The minimum direct gap of crystals of space group I-42d and a search for a chosen value

The question here was which of the 9 crystals of space group I-42d reaches a minimum direct gap of 1.128 eV to within 0.100 eV. I used AM05 in VASP and calculated the candidates one after the other.

The following table shows the mean nearest-neighbour distance of the candidates, as known from earlier calculations.

| candidate | mean nearest-neighbour distance (Å) |
|---|---|
| GaCuS2 | 2.281 |
| AlAgSe2 | 2.461 |
| AlAgS2 | 2.329 |
| LiAlSe2 | 2.441 |
| LiAlS2 | 2.308 |
| AlAgTe2 | 2.670 |
| LiPN2 | 1.755 |
| LiAlTe2 | 2.665 |
| LiAlO2 | 1.831 |

Among crystals of space group I-42d, a larger mean nearest-neighbour distance mostly goes with a smaller minimum direct gap, according to earlier results. This helped me decide which candidate to try.

For LiAlSe2, the first candidate, I got a minimum direct gap of 3.065 eV. The value was too high. I therefore picked AlAgTe2, with a larger mean nearest-neighbour distance of 2.670 Å, and got 1.127 eV. So this is the crystal I was searching for, and I stopped at this point.